The target is a minimum direct gap of 7.21 eV, with a tolerance of 0.20 eV. There are 11 crystals that contain potassium to choose from. Each minimum direct gap comes from an r2SCAN+D4 calculation in VASP. The following values of the mean nearest-neighbour distance were calculated earlier. There is one per candidate.

| candidate | mean nearest-neighbour distance (Å) |
|---|---|
| KBr (rock salt) | 3.2897 |
| KCdF3 (cubic perovskite) | 2.3772 |
| KMgSb (P4/nmm) | 3.1474 |
| CsKTe (half-Heusler) | 3.7276 |
| K3NaTe2O6 (P-3) | 2.1382 |
| K2IBr (P4/mmm) | 3.5376 |
| KCaF3 (cubic perovskite) | 2.3931 |
| CsKH2F4 (I422) | 1.5904 |
| KBr (zinc blende) | 3.1797 |
| K2Se (antifluorite) | 3.3167 |
| K2O (antifluorite) | 2.7502 |

For crystals that contain potassium, earlier data link mean nearest-neighbour distance and minimum direct gap in opposite directions. A larger mean nearest-neighbour distance mostly comes with a smaller minimum direct gap. The search follows this link.

First, K2IBr is calculated. It gives 4.17 eV. The value is too low. The next crystal, KCdF3, has a smaller mean nearest-neighbour distance of 2.3772 Å. The result is 5.63 eV. The value falls short of the target. The search moves to a smaller mean nearest-neighbour distance. CsKH2F4 has 1.5904 Å and gives 7.31 eV. The target is met by CsKH2F4, with 7.31 eV, after three runs.